Calculations with PET-OMat-S in UPET are performed on one candidate at a time to find which of 12 point defects in crystals that contain aluminium has a substitution energy of 1.0 eV, within 0.1 eV. The distance to the site's neighbours of each candidate, known from earlier calculations, is listed in the following table.

| candidate | crystal structure | defect | mean distance to neighbours (Å) |
|---|---|---|---|
| Al3Cu | P-3m1 | Ga-doped, cell of 36 atoms | 2.7841 |
| Al2Ru | Fddd | Zn-doped, cell of 24 atoms | 2.6626 |
| TiAlCu2 | Heusler | Cd-doped, cell of 32 atoms | 2.6941 |
| AlIn5As2P4 | P3m1 | Si-doped, cell of 48 atoms | 2.5616 |
| AlIn2Sb3 | P3m1 | Cd-doped, cell of 36 atoms | 2.8168 |
| Al4CoNiRu2 | R-3m | Mo-doped, cell of 32 atoms | 2.5896 |
| AlGa2InSb4 | Pmm2 | Si-doped, cell of 32 atoms | 2.6565 |
| AlAs | zinc blende | Mg-doped, cell of 32 atoms | 2.5950 |
| AlCoCu2 | P4mm | Mn-doped, cell of 32 atoms | 2.6659 |
| YScAl4N6 | Cm | S-doped, cell of 36 atoms | 2.3328 |
| Al3AsP2 | P3m1 | Ge-doped, cell of 24 atoms | 2.4701 |
| Al5Mo | R-3c | Zn-doped, cell of 36 atoms | 2.7952 |

For point defects in crystals that contain aluminium, it is known from earlier results that the substitution energy is mostly lower where the distance to the site's neighbours is larger. This relation served as a guide in the search.

The first crystal examined is Zn-doped Al5Mo, and its substitution energy is 0.4 eV. The result lies below the target. Accordingly, Mn-doped AlCoCu2, whose distance to the site's neighbours of 2.6659 Å is smaller, is calculated next and gives −0.1 eV. The rule of thumb is not borne out by Mn-doped AlCoCu2, whose result lies further from the target. Factors other than the distance to the site's neighbours are evidently involved, and further candidates are calculated. To raise the result, a crystal with a smaller distance to the site's neighbours is selected: Ge-doped Al3AsP2 (2.4701 Å). Its calculation yields 1.8 eV. A linear estimate from the two most recent results suggests a distance to the site's neighbours of roughly 2.5525 Å. The closest candidate left is Si-doped AlIn5As2P4, at 2.5616 Å, which yields 1.4 eV. A straight line through the last two results places the target at a distance to the site's neighbours of about 2.6531 Å. Of the remaining candidates, Si-doped AlGa2InSb4 comes nearest (2.6565 Å) and gives 1.0 eV. This crystal is therefore the one that was sought, and the search was concluded after five runs.